Which share of Si replaced by Ge gives MoSi2 (P6_222) a formation energy of -0.3272 eV/atom, within 0.0200 eV/atom? To find out, we ran MACE-MPA-0 calculations in MACE 0.3.16 at several settings. The calculations are restricted to the following settings: 0, 33.3, 50, 83.3 and 100 %.

We begin at 50 %, which yields -0.2724 eV/atom.

The first value is too high. A run at 0 % is needed to establish the direction, and it gives -0.4795 eV/atom.

Drawing a straight line through the two most recent points gives roughly 37 % for the target. The closest setting we can use is 33.3 %, and it yields -0.3324 eV/atom.

The search is therefore complete after three runs.